The question here is at which pressure the volume per atom of CsLuMn2O6 (P-6m2) reaches 12.018 Å³, within 0.040 Å³. We answer it with MACE-MPA-0 calculations in MACE. The available settings are limited to 0, 1.5, 3 and 6 GPa.

Our first try is at 0 GPa, which gives 12.759 Å³.

Our current value is too high, and pressure lowers the volume per atom. The search therefore moves to 1.5 GPa, which gives 12.526 Å³.

From a straight line through the previous two runs, the estimate is about 4.8 GPa. The next run is at 6 GPa, as near to it as we can get, giving 12.031 Å³.

The result falls within the tolerance, so the search is finished after three runs.